This memo reports a search for the biaxial strain in the (110) plane at which Mg2NF (I4_1/amd) has a strain normal to the plane of -0.3 %, to within 0.1 %. All runs use PBEsol in SIESTA 5.4.2. Runs are available only at -2, -1, +1 and +2 %.

First, at -1 %: 0.4 %. So far the value is too high, and a crystal that is stretched in a plane usually gets thinner across it. On that basis +2 % is next. Outcome: -0.7 %. The next setting comes from a straight line through the last two runs, which hits the target at roughly +0.9 %. Nearest available is +1 %, with -0.3 %. This lies within tolerance of the target of -0.3 %, and the search ends after three runs.